# The mean nearest-neighbour distance of crystals of space group Cm that contain selenium: a screening for a specified value

Calculations with PET-OMat-S+D3(BJ) in UPET are used to find which of 10 crystals of space group Cm that contain selenium has a mean nearest-neighbour distance of 2.7348 Å to within 0.0100 Å, treating one candidate at a time. For all candidates, the mean atomic mass is available beforehand, as listed below.

| candidate | mean atomic mass (u) |
|---|---|
| AlGaInSe2S | 66.9 |
| Mg3Zn3Te2Se4 | 70.0 |
| W3MoSe4S4 | 91.0 |
| Mg5PbSe4S2 | 59.1 |
| AsPTeSe2 | 78.3 |
| Mo3TeSeS4 | 69.2 |
| Ga8Se7S | 71.4 |
| In2TeSe | 109.1 |
| HfSn2SeS5 | 72.8 |
| Bi6Te4Se3S2 | 137.7 |

For crystals of space group Cm that contain selenium, the mean nearest-neighbour distance is mostly larger where the mean atomic mass is higher, according to earlier results. This relation informs the selection.

The first candidate is Mg5PbSe4S2, with a calculated mean nearest-neighbour distance of 2.5260 Å. Since the value falls short of the target, the next candidate should have a higher mean atomic mass. The calculation for W3MoSe4S4, whose mean atomic mass is 91.0 u, gives 2.4455 Å. The result for W3MoSe4S4 moved away from the target, contrary to the rule of thumb, which shows that the mean atomic mass is not the only factor. The search continues. To bring the result up, a candidate with a higher mean atomic mass is needed. The next calculation is for Bi6Te4Se3S2, with a mean atomic mass of 137.7 u, and gives 2.9457 Å. The straight line defined by the two most recent results reaches the target at a mean atomic mass near 118.0 u. Accordingly, In2TeSe is calculated next, its mean atomic mass of 109.1 u being the closest among those left. The result is 2.7298 Å. This crystal is therefore the one sought, and the search ends here.